Aim: find the biaxial strain in the (001) plane at which InCuGeSe4 (I-4) has a strain normal to the plane of 0.983 %, within 0.200 %, using AM05 in VASP 6.6.1. Settings are limited to -2, -1, +1 and +2 %.

The search starts at +1 %, which gives -1.171 %. A crystal that is stretched in a plane usually gets thinner across it. With the current value too low, the next setting is -1 %, which yields 1.081 %. This meets the target of 0.983 % within tolerance, and no further runs are needed. By interpolation between runs, the value 0.983 % falls at about -0.91 %.